Searching among crystals that contain arsenic for a chosen mean nearest-neighbour distance

To find which of 13 crystals that contain arsenic reaches a mean nearest-neighbour distance of 2.4898 Å within 0.0100 Å, candidates are calculated in turn with PET-OMat-S+D3(BJ) in UPET.

For all candidates, the mean atomic mass is known in advance, as shown below.

```json
[
  {"candidate": "In3As2P (P3m1)", "mean atomic mass (u)": 87.55},
  {"candidate": "AlGaIn2As2P2 (Cmm2)", "mean atomic mass (u)": 67.27},
  {"candidate": "As2Te2S (C2/m)", "mean atomic mass (u)": 87.42},
  {"candidate": "Al4SbAsP2 (Pm)", "mean atomic mass (u)": 45.82},
  {"candidate": "GaAsP2 (Cm)", "mean atomic mass (u)": 51.65},
  {"candidate": "LuCuAsI (P3m1)", "mean atomic mass (u)": 110.08},
  {"candidate": "Ga4SbAs3 (P6_3mc)", "mean atomic mass (u)": 78.18},
  {"candidate": "GaIn2SbAs2 (Cm)", "mean atomic mass (u)": 95.16},
  {"candidate": "Mg2AsCl (R3m)", "mean atomic mass (u)": 39.75},
  {"candidate": "Al3B3As4P2 (Amm2)", "mean atomic mass (u)": 39.58},
  {"candidate": "AlInSbAs (P3m1)", "mean atomic mass (u)": 84.62},
  {"candidate": "Ga2AsP (Pmn2_1)", "mean atomic mass (u)": 61.34},
  {"candidate": "In4SbAs2P (Pmm2)", "mean atomic mass (u)": 95.23}
]
```

The search is guided by a trend seen in earlier results for crystals that contain arsenic, where a higher mean atomic mass mostly comes with a larger mean nearest-neighbour distance.

1. The first candidate is Al3B3As4P2, and its mean nearest-neighbour distance comes out as 2.0701 Å.
2. Since the last result is too low, LuCuAsI is chosen next for its higher mean atomic mass of 110.08 u. The calculation gives 2.4914 Å.

This is the crystal the search was looking for, so no further candidates need to be checked.